**Finding the biaxial strain in the (001) plane that gives Si6GeSnC4 (Cm) a target density**

The aim of this search is to find the biaxial strain in the (001) plane at which the density of Si6GeSnC4 (Cm) reaches 4.01 g/cm³, within 0.01 g/cm³. Each run is a PET-OMat-S calculation in UPET 0.3.1. Runs are available only at the following settings: -0.5, 0, +0.5 and +1 %.

Starting at 0 %, the calculation returns 4.07 g/cm³. Because stretching a crystal usually lowers its density, and the value so far is too high, the workflow moves to +0.5 %. This run gives 4.04 g/cm³. A linear estimate from the last two results places the target near +1.00 %. The next run is therefore at +1 %, the closest setting available, and it gives 4.01 g/cm³. That is close enough to the target of 4.01 g/cm³, and the search stops after three runs.